We looked for a crystal among 12 crystals of two elements whose basal-plane product of resistivity and mean free path is 10.77 ×10⁻¹⁶ Ω m², within 0.30 ×10⁻¹⁶ Ω m², calculating one candidate at a time using PBEsol in VASP 6.6.1.

The volume per atom of each candidate is known from earlier calculations and listed below.

| candidate | structure | volume per atom (Å³) |
|---|---|---|
| WMo2 | I4/mmm | 15.5 |
| Zr2C | CdI2 type | 16.9 |
| NiAg | P4/mmm | 13.4 |
| NbW3 | P4/mmm | 16.1 |
| LaPt5 | P6/mmm | 18.3 |
| InPd | CsCl type | 17.1 |
| Al3Cu2 | R-3m | 13.9 |
| Al4Cu | I4/mmm | 15.0 |
| Ga2Re | P6_3/mmc | 15.8 |
| PtRu | WC type | 14.2 |
| BeAu2 | I4/mmm | 14.0 |
| Nb2W3 | I4/mmm | 16.3 |

Among crystals of two elements, a larger volume per atom has mostly gone with a larger basal-plane product of resistivity and mean free path in earlier results, and the search uses this. Starting with Al4Cu, the calculated basal-plane product of resistivity and mean free path is 6.53 ×10⁻¹⁶ Ω m². The value falls short, which points to a crystal with a larger volume per atom. Next is InPd (17.1 Å³), giving 8.87 ×10⁻¹⁶ Ω m². The last two results, joined by a straight line, suggest a volume per atom of about 18.8 Å³. The nearest candidate still available is LaPt5 at 18.3 Å³. It gives 14.05 ×10⁻¹⁶ Ω m². After three runs, the search stops without a match. Going by the results so far and the rule that guided the search, the crystal we want should have a volume per atom between 17.1 Å³ and 18.3 Å³, but none of the candidates not yet computed falls in that range. The closest result came from InPd, at 8.87 ×10⁻¹⁶ Ω m².